# A search over the share of In replaced by Sc for a given lattice parameter a of In2O3 (R-3c)

For In2O3 (R-3c), the question was which share of In replaced by Sc would bring the lattice parameter a to 5.470 Å, within 0.010 Å. Runs with MACE-MPA-0 in MACE were made to settle it. Calculations were limited to the settings 0, 25, 50, 75 and 100 %.

We began at 100 % and obtained 5.360 Å. With the first run at the end of the available range and its result too low, every remaining candidate lay on one side. We took 75 % next and obtained 5.411 Å. From the last two runs, a linear estimate put the target at about 46 %. The nearest setting we could use was 50 %. It gave 5.467 Å. This fell within the tolerance, so the search was complete after three runs.